Which of 15 films with (11-20) faces that contain silicon has a work function of 4.0 eV, within 0.1 eV? Candidates were calculated one at a time with PBE in CP2K 2026.2.

Each candidate's mean nearest-neighbour distance, known from previous calculations, is shown in the table below.

```
candidate,crystal structure,film,mean nearest-neighbour distance (Å)
Ca2LaSi6(11-20),–,"12 Å, La at the surface",2.61
LuSi2(11-20),P6/mmm,8.2 Å,2.54
Si2As3P5(11-20),–,"9 Å, Si at the surface",2.31
SiSn2C(11-20),P3m1,5.9 Å,2.30
SiGe2C(11-20),P3m1,5.4 Å,2.08
SiGe2Pb(11-20),R3m,8.3 Å,2.52
SrYAl4Si4(11-20),–,"8 Å, Y at the surface",2.60
NbSiGeC(11-20),P3m1,3.7 Å,2.06
LaGaSi(11-20),–,"8 Å, Si at the surface",2.73
Si4GeC(11-20),P3m1,5.5 Å,2.11
Ta10Si2C3S5(11-20),–,"8 Å, Si at the surface",2.28
CaSiGe(11-20),R3m,7.8 Å,2.61
Si3Ge2C(11-20),P3m1,7.3 Å,2.15
Si2GeC(11-20),P3m1,5.2 Å,2.00
CaSi2(11-20),CdI2 type,5.8 Å,2.67
```

The choice was guided by earlier results for films with (11-20) faces that contain silicon, in which a larger mean nearest-neighbour distance mostly went with a smaller work function. First, SiGe2C(11-20) was calculated: 5.1 eV. Since the value exceeded the target, LuSi2(11-20), with its larger mean nearest-neighbour distance of 2.54 Å, was taken next, giving 4.0 eV. This one fell within the tolerance and was taken as the result of the search for 4.0 eV.